Target: bulk modulus of 177.3 GPa, tolerance 4.0 GPa. Candidates: 8 crystals that contain phosphorus. Method: HISS. Program: the unnamed code. Calculations are made one candidate at a time. Table: mean nearest-neighbour distance of each candidate, taken from earlier calculations.

```
candidate,mean nearest-neighbour distance (Å)
Ag3P (ReO3 type),2.4029
Na3P (ReO3 type),2.7399
Zn3In3AsP2Te3 (Cm),2.4834
B4AsP3 (Cm),1.9591
AlB3As2P2 (Fmm2),2.0541
Al3BAs2P2 (Fmm2),2.1727
Sr2NiCuP2 (P-6m2),2.5887
Zn3In3As2PTe3 (Cm),2.5005
```

The choice is guided by earlier results for crystals that contain phosphorus: in these, the bulk modulus is mostly lower where the mean nearest-neighbour distance is larger.

Starting with Zn3In3As2PTe3, the calculation yields a bulk modulus of 59.4 GPa. To raise the result, B4AsP3 is chosen, whose mean nearest-neighbour distance is smaller (1.9591 Å). Its value is 175.4 GPa. This crystal is the one sought, and the search ends.